Which of these 10 films with (11-20) faces has an ionisation energy of 5.356 eV, within 0.100 eV? We find out by running HSE06+D3(BJ) in VASP 6.6.1 on one candidate at a time. We don't relax the structures in these runs. That step uses PBE, a different method, and happens first.

The table below collects the band gap of each candidate, as earlier calculations give it.

\begin{tabular}{lrrr}
\hline
candidate & crystal structure & film & band gap (eV) \\
\hline
GdInN2(11-20) & R-3m & 3.5 Å & 1.01 \\
InN(11-20) & wurtzite & 7.1 Å & 1.28 \\
Sr2AgAuBi2(11-20) & P-6m2 & 4.9 Å & 1.06 \\
RbKH2(11-20) & R-3m & 6.2 Å & 3.06 \\
Al3SbAsP(11-20) & P3m1 & 8.2 Å & 1.55 \\
Ga2SiTe(11-20) & P3m1 & 8.3 Å & 1.42 \\
LiCl(11-20) & wurtzite & 5.9 Å & 7.05 \\
In3As2P(11-20) & P3m1 & 8.6 Å & 1.56 \\
ZnCd2S3(11-20) & P3m1 & 6.1 Å & 2.94 \\
MgZnO2(11-20) & P3m1 & 6.6 Å & 3.82 \\
\hline
\end{tabular}

Among films with (11-20) faces, a larger band gap mostly goes with a higher ionisation energy, judging by earlier results. That guides our choice here.

First up is Ga2SiTe(11-20). It comes out at 5.199 eV. That is too low, so we pick a crystal with a larger band gap: In3As2P(11-20), at 1.56 eV, which gives 5.425 eV. That matches what we want, so this crystal is our answer.